# Which of the crystals that contain nitrogen reaches the wanted minimum direct gap

The question here is which of 8 crystals that contain nitrogen has a minimum direct gap of 2.9 eV, within 0.1 eV. The minimum direct gap was calculated with r2SCAN in GPAW 26.7.0, for one candidate at a time. The crystal structures used here had been relaxed beforehand with PBEsol.

Before the search, the mean atomic mass of each candidate was already available. It is listed below.

| candidate | structure | mean atomic mass (u) |
|---|---|---|
| Al2GaBN4 | Pm | 23.8 |
| ScInN2 | P3m1 | 46.9 |
| NaLi3H8N4 | I-4 | 6.7 |
| Y2InN3 | I4/mmm | 55.8 |
| Al5GaN6 | P3m1 | 24.1 |
| GaInN2 | P3m1 | 53.1 |
| YGa4BN6 | P3m1 | 38.6 |
| Si5GeN8 | I-4 | 23.2 |

The choice is guided by earlier results for crystals that contain nitrogen: those with a higher mean atomic mass mostly have a smaller minimum direct gap.

The first candidate is Y2InN3, whose minimum direct gap comes out as 1.2 eV. Too low a value calls for a lower mean atomic mass. The next candidate is YGa4BN6, at 38.6 u, and it gives 2.2 eV. A linear estimate from the last two results places the target near a mean atomic mass of 26.6 u. The closest remaining candidate is Al5GaN6, at 24.1 u, which gives 4.2 eV. Taken together, the results so far and the rule that guided the search place the wanted crystal at a mean atomic mass between 24.1 u and 38.6 u. None of the candidates not yet computed falls within this interval, so the search ends here. The closest result was obtained for YGa4BN6, at 2.2 eV.